Among 14 crystals of four elements, one with an effective hole mass of 0.852 mₑ, within 0.070 mₑ, is sought. The effective hole mass is obtained with r2SCAN in VASP, one candidate per run. Geometries come from a prior relaxation with LDA. The following values of the band gap come from earlier calculations on the candidates.

```
candidate,structure,band gap (eV)
NbAlPb2O6,Pmm2,1.671
Sr2HfTiO6,P4/m,2.987
MgZnGe2O6,R3,3.907
NaLaZr2O6,Cm,3.967
YScAl2N4,P2/m,1.020
TaVSb2O10,Cm,1.446
ScGa2InO6,P-6m2,2.557
Al4GaIn3As8,Amm2,1.490
YSc2AlN4,Pmmm,0.584
HfTiPb2O6,P4/m,2.508
TiPbBi2O6,R3,2.222
MgZnSi2O6,R3,5.671
MgZnSn2O6,R3,2.866
AlIn3B2N6,P31m,1.270
```

In earlier results for crystals of four elements, the band gap and the effective hole mass mostly rise together: a larger band gap comes with a larger effective hole mass. This is used to select candidates.

Starting with AlIn3B2N6, the result is 0.490 mₑ.

The result is too low, so the next candidate has a larger band gap: NbAlPb2O6, at 1.671 eV. It gives 0.478 mₑ.

Against the trend, NbAlPb2O6 moves the result away from the target. The search continues, with band gap treated as a guide rather than a rule. To bring the value up, TiPbBi2O6 is calculated next, with a larger band gap of 2.222 eV. It yields 0.852 mₑ.

The calculation for TiPbBi2O6 gives 0.852 mₑ, which meets the target of 0.852 mₑ after three runs.